The objective is a mean nearest-neighbour distance of 2.9589 Å for Bi4Te3S3 (R3m), to within 0.0004 Å, by adjusting the biaxial strain in the (0001) plane. Each run is a MACE-MPA-0+D3(BJ) calculation in MACE 0.3.16. Calculations are available only at the following settings: -0.5, 0, +0.5 and +1 %.

At +1 %, the initial run gives 2.9617 Å. The value so far is too high. Since stretching a crystal usually moves its atoms apart, the next run uses +0.5 %, which gives 2.9588 Å.

The result agrees with the target of 2.9589 Å within the tolerance, so no further runs are needed. By interpolation between the runs, a value of exactly 2.9589 Å corresponds to about +0.517 %.